Tuning the density of La2BeSb2Te (P-6m2) by pressure

This memo records a search for the pressure at which La2BeSb2Te (P-6m2) reaches a density of 5.168 g/cm³, give or take 0.070 g/cm³. All runs use PBE in the unnamed code. I can run the calculation at 0, 1.5, 3 and 6 GPa and at no other setting.

A first calculation at 0 GPa yields 4.657 g/cm³.

The value so far is too low. Since pressure raises the density, I moved to 3 GPa, which gave 5.040 g/cm³.

The direction was right, but the step was too short. The next run is at 6 GPa, with 5.370 g/cm³.

No setting meets the target. The target of 5.168 g/cm³ lies between the results for 3 GPa and 6 GPa, which are neighbours, but neither is within tolerance. The closest is 3 GPa with 5.040 g/cm³. A straight line between the two results reaches 5.168 g/cm³ at about 4.2 GPa.